I sought the share of W replaced by Mo at which the formation energy of WS3 (P4/ncc) reaches -0.448 eV/atom within 0.001 eV/atom, using rev-vdW-DF2 calculations in CP2K 2026.2. Calculations can be carried out only at the following settings: 0, 25, 50, 75 and 100 %.

I began at 25 % and obtained -0.454 eV/atom. With the result below the target and no direction yet known, I tried 50 % next, which gave -0.460 eV/atom. The value moved away from the target. I therefore reversed direction and ran at 0 %, obtaining -0.447 eV/atom. The result agrees with the target within the tolerance, and the search was complete after three runs. Between the computed settings, -0.448 eV/atom would be reached exactly at approximately 3.6 %.